Finding the biaxial strain in the (0001) plane at which Zn3CdSe2S2 (P3m1) reaches a target band gap

At which biaxial strain in the (0001) plane does the band gap of Zn3CdSe2S2 (P3m1) reach 1.53 eV, within 0.01 eV? Runs with GLLB-SC in GPAW answer this. The calculations start from structures already relaxed with PBE. Runs are restricted to -3.6, -2.4, -1.2 and 0 %, and the search is confined to these settings.

A first run at 0 % yields 1.59 eV. The opening run, at the extreme setting, gave a value above the target. That leaves settings on a single side, and -1.2 % came next, with a result of 1.53 eV. Since the result is within the tolerance, the search ends.